The aim is to find the share of Nb replaced by Ta that brings the formation energy of Nb3Co3SiGe2 (P-62m) to -0.4951 eV/atom within 0.0030 eV/atom, using PBEsol calculations performed in VASP. The available runs are restricted to the settings 0, 33.3, 66.7 and 100 %.

The initial run is made at 33.3 % and gives -0.5360 eV/atom. This is below the target, and a single run does not show in which direction to move. A second run is therefore made at 0 %. It gives -0.5547 eV/atom.

The direction of the last step was wrong. A run at 66.7 %, on the other side, gives -0.5158 eV/atom. The last step moved in the right direction but not far enough. The next run, at 100 %, goes further and gives -0.4943 eV/atom. This meets the target within the tolerance, and the search is concluded.

A record of all runs, in the sequence performed, is given in the table below.

| share replaced (%) | formation energy (eV/atom) |
|---|---|
| 33.3 | -0.5360 |
| 0 | -0.5547 |
| 66.7 | -0.5158 |
| 100 | -0.4943 |